I look for a Debye temperature of 556.4 K, within 20.0 K, among 15 crystals with the rock-salt structure. The calculations are done with r2SCAN in the unnamed plane-wave code, one crystal at a time.

Earlier calculations give me the volume per atom for each candidate, as follows.

```
candidate,volume per atom (Å³)
LaN,18.7
SnAs,23.7
LaAs,29.8
PbTe,34.9
PaN,15.1
CeS,23.0
PbSe,29.5
AlP,16.1
ScSe,20.4
CdS,20.3
CsF,27.2
VN,8.6
AlAs,18.2
YAs,24.7
InN,12.6
```

Earlier results for crystals with the rock-salt structure show that those with a larger volume per atom mostly have a lower Debye temperature. I use this to guide my choice.

1. To begin, I calculate YAs and obtain a Debye temperature of 365.1 K.
2. Too low, then. I move to AlP, whose volume per atom is smaller at 16.1 Å³, and get 562.6 K.

This is near enough to 556.4 K, and I take this crystal as the one sought.